Goal: a lattice parameter c of 6.5259 Å for BeGeAsP (Pm), within 0.0040 Å, set by share of Ge replaced by Si. All runs are PBE calculations in GPAW 26.7.0. Permitted settings for the runs are 0, 25, 50 and 75 %. Intermediate values are not available.

Starting at 0 % gives 6.5577 Å.

The first run already used a setting at the end of the range, and its value came out too high. That leaves only the settings on one side of it, so the next run uses 25 %. It gives 6.5268 Å. The result lies within the tolerance, and no further runs are needed.